## Choosing the pressure that gives TaNb3N4 (C2/m) its target volume per atom

The volume per atom of TaNb3N4 (C2/m) is to be brought to 10.678 Å³, within 0.020 Å³, by choosing the pressure. Each run is an r2SCAN calculation in VASP. Only 0, 2.5, 5 and 10 GPa may be used as settings for the runs.

At 0 GPa the result is 10.797 Å³. At present the value is too high. It is known that pressure lowers the volume per atom, so the search moves to 5 GPa. This gives 10.632 Å³.

A linear estimate from the last two runs puts the target near 3.6 GPa. We take the closest setting, 2.5 GPa, and obtain 10.713 Å³. The search ends without a match. Settings 2.5 GPa and 5 GPa sit next to each other and bracket 10.678 Å³, but both miss the tolerance. Of the two, 2.5 GPa comes closest with 10.713 Å³. Interpolating linearly gives an estimate of about 3.6 GPa for the target.